To find the pressure giving Bi2SeO2 (I4/mmm) a minimum direct gap of 1.54 eV (tolerance 0.01 eV), a series of PBE calculations was carried out in Quantum ESPRESSO 7.5. Runs can be carried out at 0, 1.5, 3 and 4.5 GPa, and nowhere in between.

Starting at 0 GPa, the result is 1.31 eV. A value below the target from the first run, taken at an end of the range, leaves only one direction open. Next in that direction is 1.5 GPa, with a result of 1.39 eV. A straight line through the last two runs reaches the target at about 4.3 GPa. The nearest available setting is 4.5 GPa, which gives 1.54 eV. That is close enough to the target of 1.54 eV, and the search stops after three runs.